At which biaxial strain in the (0001) plane does ZnS (P6_3mc) have a strain normal to the plane of 0.54 %, within 0.10 %? This is determined with PBEsol calculations in VASP. Calculations can be set up at -1.6, -0.8, +0.8 and +1.6 % and at no other settings.

At −1.6 %, the result is 1.05 %.

A crystal that is stretched in a plane usually gets thinner across it. As the value is too high, −0.8 % is the next setting to try. It gives 0.52 %.

With this result inside the tolerance, the search ends. It took two runs.